The search seeks, among 12 crystals that contain molybdenum, one with a formation energy of 0.342 eV/atom to within 0.040 eV/atom, calculating each candidate in turn with PET-OMat-S in UPET.

From earlier calculations, the candidates have the following mean nearest-neighbour distances.

```
candidate          mean nearest-neighbour distance (Å)
Ta2Nb2WMoN6 (P-6)                                 2.07
WMo (Imma)                                        2.75
WMoSi4 (P2)                                       2.57
AlCo2Mo (Cmmm)                                    2.56
W2Mo (Fmmm)                                       2.75
Ti2VMo2N5 (I4mm)                                  2.09
Ta2InMo (Heusler)                                 2.87
Ti2NbMo3N6 (P3m1)                                 2.14
Al2W3MoN6 (Cm)                                    2.07
Cr2WMoN4 (Cm)                                     2.07
NiMo5 (P-6m2)                                     2.69
NbRu2Mo (P4mm)                                    2.60
```

In earlier results for crystals that contain molybdenum, those with a larger mean nearest-neighbour distance mostly showed a higher formation energy. Candidates are chosen with this in mind. The first candidate, Cr2WMoN4, gives a formation energy of -0.462 eV/atom. To raise the result, NiMo5, with a larger mean nearest-neighbour distance of 2.69 Å, is calculated next: 0.341 eV/atom. This meets the target of 0.342 eV/atom within the tolerance, so the crystal is the one looked for.